# Finding a crystal with a given band gap among crystals of space group Pnnm that contain oxygen

We search 11 crystals of space group Pnnm that contain oxygen for one with a band gap of 5.04 eV, within 0.20 eV. One candidate at a time is calculated with HSE06@PBE in GPAW 26.7.0. Before these calculations, the structures had been relaxed with PBE, which is a different method.

The table below lists the mean atomic mass of each candidate, which is already known.

```
candidate  mean atomic mass (u)
CaLi4B2O6                    14
PtO2                         76
WP2O8                        34
La4N2O3                      70
Al2O3                        20
Mg3B2O6                      17
KNa2AuO2                     52
Ga2SiO5                      31
MoP2O8                       26
Al2SiO5                      20
GaHO2                        26
```

For crystals of space group Pnnm that contain oxygen, earlier results give a useful rule: when the mean atomic mass is higher, the band gap is mostly smaller. The choice below follows this rule.

1. The first calculation is for PtO2 and gives 1.71 eV.
2. Too low. Following the rule of thumb, we pick Ga2SiO5, with a lower mean atomic mass of 31 u. The result is 4.97 eV.

No further crystals need to be checked, because this result is within the tolerance. This crystal is the one that was looked for.